Goal: find among 9 crystals that contain barium a crystal whose Debye temperature is 306.0 K, within 10.0 K. Each candidate was calculated separately with SevenNet-0 in SevenNet.

Earlier calculations had given the volume per atom for every candidate, as shown in the following table.

| candidate | volume per atom (Å³) |
|---|---|
| Ba2NbFeO6 (Amm2) | 14.054 |
| BaCuF3 (cubic perovskite) | 15.442 |
| BaSrHfTiO6 (Pmmm) | 13.604 |
| Ba3ZrSn2O9 (Cmmm) | 14.932 |
| Ba2MgS3 (P-6) | 38.891 |
| Ba2TaSnO6 (Fm-3m) | 15.404 |
| Ba2Hf2SO5 (I4/mmm) | 16.443 |
| Ba3V2O7 (I4/mmm) | 14.695 |
| BaHf2PbO6 (P4/mmm) | 14.601 |

We used a trend from earlier results for crystals that contain barium: those with a larger volume per atom mostly have a lower Debye temperature. For BaCuF3, the first candidate, the result was 214.4 K. The value was below the target. We moved to a smaller volume per atom and took BaSrHfTiO6 (13.604 Å³), which gave 523.6 K. Joining the last two results by a straight line gave a volume per atom of about 14.897 Å³. We took Ba3ZrSn2O9, the nearest remaining candidate at 14.932 Å³, and got 479.4 K. Too high. The next candidate, Ba2TaSnO6, had a larger volume per atom of 15.404 Å³ and came out at 367.9 K. Between 15.404 Å³ and 15.442 Å³ was where the volume per atom of the wanted crystal should have been, according to the search rule and the results collected. When the search ended, no candidate left untried had a volume per atom in that range. The result nearest to it came from Ba2TaSnO6, at 367.9 K.